# Which of the crystals that contain oxygen has the desired volume per atom?

The task is to find, among 12 crystals that contain oxygen, a crystal with a volume per atom of 11.6 Å³, give or take 0.4 Å³. Calculations with SevenNet-0, carried out in SevenNet 0.13.0, are made for one candidate after another. The following table gives the known mean atomic mass of each candidate.

```
candidate              mean atomic mass (u)
Zr2CO (P6_3/mmc)                       52.6
Sr2Ti2Sb2OF2 (I4/mmm)                  63.2
BaSrFeBiO6 (F-43m)                     58.6
La2NiSnO6 (P4/mmm)                     55.1
Ta4S5O5 (P-1)                          68.9
Li3ZnCo2O6 (C2/m)                      25.0
Li2Cu2TeO6 (C2/m)                      33.1
ZnPt3O6 (Cmmm)                         74.7
SrLiLaHf3O9 (P3m1)                     60.9
NaLaHf2O6 (Amm2)                       61.5
SrNb2PbO6 (I-42m)                      57.7
Mg4SiSnO8 (F-43m)                      26.6
```

In earlier results for crystals that contain oxygen, a higher mean atomic mass has mostly been accompanied by a larger volume per atom. We use this trend to decide which of the candidates to examine.

1. The first candidate is Ta4S5O5, and its volume per atom comes out as 23.5 Å³.
2. Being above the target, the result points toward a lower mean atomic mass, so we calculate Li3ZnCo2O6 (25.0 u) and find 8.7 Å³.
3. Drawing a straight line through the two latest results, we expect the target near a mean atomic mass of 33.6 u. The closest remaining candidate is Li2Cu2TeO6 (33.1 u), which yields 11.4 Å³.

This crystal is therefore the one the search was looking for.